This search finds the biaxial strain in the (10-10) plane that gives AlN (wurtzite) a minimum direct gap of 6.10 eV, within 0.01 eV. Each run is a B3LYP calculation in VASP 6.6.1. The geometries used here were relaxed with PBE in an earlier step. Only the settings -1, -0.5, 0, +0.5 and +1 % can be computed.

A first calculation at +0.5 % returns 5.96 eV. Below the target, and with one run the way to go is unclear. The run at 0 % gives 6.01 eV. A straight line through the last two runs reaches the target at about -0.90 %. The nearest available setting, -1 %, gives 6.10 eV. That result meets the target of 6.10 eV within the tolerance. The search stops after three runs.